### Which of the crystals of space group C2/m has the wanted minimum direct gap

Among 15 crystals of space group C2/m, one with a minimum direct gap of 3.17 eV is sought, within 0.20 eV. The minimum direct gap comes from PBE0@PBE runs in GPAW 26.7.0, one candidate after the other. The structures used here are PBE relaxations. The mean atomic mass of each candidate is already known:

| candidate | mean atomic mass (u) |
|---|---|
| CdSnO3 | 55.82 |
| BiS2 | 91.03 |
| Pb5SeS4 | 124.32 |
| Mg3ZnO4 | 25.29 |
| GaInS3 | 56.14 |
| Y4PClO4 | 48.60 |
| ZnSnO3 | 46.42 |
| Na3In2Cl5 | 47.59 |
| Na2CO3 | 17.66 |
| SiSn3O8 | 42.68 |
| CdSn2O3 | 66.30 |
| Na3Ag2Cl5 | 46.20 |
| Mg5ZnO6 | 23.57 |
| GePbI4 | 131.24 |
| SiGe | 50.36 |

For crystals of space group C2/m, earlier results link a higher mean atomic mass to a smaller minimum direct gap in most cases, which helps pick the next candidate.

First: Mg5ZnO6. Result: 6.16 eV. The result exceeds the target, so a crystal with a higher mean atomic mass follows. BiS2, with 91.03 u, gives 2.55 eV. A straight line through the last two results puts the target at a mean atomic mass of about 79.44 u. CdSn2O3 comes nearest among those left, at 66.30 u, and gives 3.07 eV. With 3.07 eV, CdSn2O3 meets the target of 3.17 eV.